### Screening crystals that contain oxygen for a given band gap

Among 10 crystals that contain oxygen, a crystal is sought whose band gap is 2.74 eV ± 0.10 eV. Candidates are calculated one by one with HSE06@PBE in GPAW. Before the calculations reported here, each structure was relaxed using PBEsol. Values of mean atomic mass, already known for all candidates, are as follows.

```
candidate	structure	mean atomic mass (u)
K2TaNbO6	P4mm	44.80
GaBSeO2	Ima2	38.30
W3GeSn2O15	Cm	52.46
Li6AsClO5	F-43m	17.85
Al2Ga2SnO8	C2/m	33.85
ZnBe3O4	Pm	19.55
La2ReO5	I4/m	68.00
GeSn3O8	C2/m	46.40
Ag3BiO3	R3c	82.94
BaZr2PbO6	Pmm2	62.30
```

Among crystals that contain oxygen, a higher mean atomic mass has in earlier results mostly gone with a smaller band gap. The choice of candidates follows this rule.

Run 1: BaZr2PbO6, 4.94 eV. Too high. Next: Ag3BiO3, with a higher mean atomic mass (82.94 u). Result: 2.73 eV. This crystal is the one sought, and the search ends after two runs.